This search covers 13 crystals of four elements. It looks for an electron–phonon coupling constant of 0.164, within 0.020. Each run is an r2SCAN calculation in the unnamed code for a single candidate. Input data: the Drude plasma energy of each candidate, from earlier calculations.

<table>
<tr><th>candidate</th><th>structure</th><th>Drude plasma energy (eV)</th></tr>
<tr><td>InNiAuSn</td><td>P3m1</td><td>7.026</td></tr>
<tr><td>HfTiCN</td><td>R3m</td><td>6.173</td></tr>
<tr><td>SrCuAgGe2</td><td>I-4m2</td><td>5.586</td></tr>
<tr><td>TaWMoP3</td><td>R3</td><td>4.884</td></tr>
<tr><td>PtIrWMo</td><td>Pmmm</td><td>6.214</td></tr>
<tr><td>AlGa2AsN2</td><td>P3m1</td><td>2.537</td></tr>
<tr><td>TaNbVN3</td><td>P-6</td><td>2.703</td></tr>
<tr><td>TiVMoC2</td><td>R3m</td><td>4.237</td></tr>
<tr><td>TiAlCuIr</td><td>F-43m</td><td>3.915</td></tr>
<tr><td>TaWMoAs3</td><td>R3</td><td>4.385</td></tr>
<tr><td>TaNb2WC2</td><td>P3m1</td><td>4.475</td></tr>
<tr><td>TaW2CN2</td><td>Amm2</td><td>4.308</td></tr>
<tr><td>TiAlWMo</td><td>P4mm</td><td>3.079</td></tr>
</table>

Earlier results for crystals of four elements show a trend. Those with a higher Drude plasma energy mostly have a larger electron–phonon coupling constant. This guides the choice of candidates.

The first calculation is for TiVMoC2. The result is 0.345. Since the value is too high, TaNbVN3 follows. Its Drude plasma energy of 2.703 eV is lower. The calculation gives 0.170. This crystal matches the target of 0.164. The search is complete after two runs.